How to pick, from sheets that contain chromium, a crystal with a given energy above the bulk

Suppose we need a crystal with an energy above the bulk of 0.55 J/m², within 0.01 J/m², and we have 10 sheets that contain chromium to choose from. The energy above the bulk is calculated with rVV10 in the unnamed code, one candidate at a time.

Earlier calculations have already provided the mean nearest-neighbour distance for every candidate, as shown in the table below.

| candidate | form | mean nearest-neighbour distance (Å) |
|---|---|---|
| CrClO | 2 layers | 2.11 |
| VCr2Te4Se2 | 2 layers | 2.60 |
| Cr2SiGeSe6 | single layer | 2.41 |
| MnCrAl2Cl4O4 | single layer | 2.05 |
| Cr2SiGeTe6 | single layer | 2.59 |
| VCrP2Se8 | single layer | 2.31 |
| CrGa2S4 | single layer | 2.33 |
| CrCoS2Br2 | 2 layers | 2.38 |
| CrSBr | 2 layers | 2.45 |
| CrTe2 | 3 layers | 2.72 |

For sheets that contain chromium, earlier results suggest that a larger mean nearest-neighbour distance usually goes together with a higher energy above the bulk. This gives us a useful hint about which candidate to try next.

A first calculation for CrClO gives 0.30 J/m². The result is too low. Following our rule, we turn to VCr2Te4Se2, which has a larger mean nearest-neighbour distance of 2.60 Å, and obtain 0.55 J/m². With this result we have found the crystal we were after, and no further calculations are needed. In total, the search for 0.55 J/m² took two runs.